Screening crystals that contain lead for a chosen value of the band gap

The task is to find, among 8 crystals that contain lead, a crystal whose band gap is 1.714 eV to within 0.070 eV. Candidates are computed one by one with RPBE in Quantum ESPRESSO.

The candidates and their known mean atomic masses are as follows.

```
candidate     structure  mean atomic mass (u)
SnPbTeSe         P4/mmm                   133
SrTi2PbO6         Fm-3m                    49
ZrTiPb2O6        P4/mmm                    65
CdPbTeSe            R3m                   132
TiSnPb2O6        P4/mmm                    68
CdPtPb     half-Heusler                   172
CdPtPb            P-43m                   172
HfTiPb2O6        P4/mmm                    74
```

For crystals that contain lead, previous results suggest that the band gap is mostly smaller where the mean atomic mass is higher. The choice is guided by this. We calculate CdPtPb (P-43m) first and obtain 0.000 eV. Since this falls short, we choose a candidate with a lower mean atomic mass, namely HfTiPb2O6 (74 u). Its result is 1.698 eV. So this crystal is the answer, matching 1.714 eV closely enough.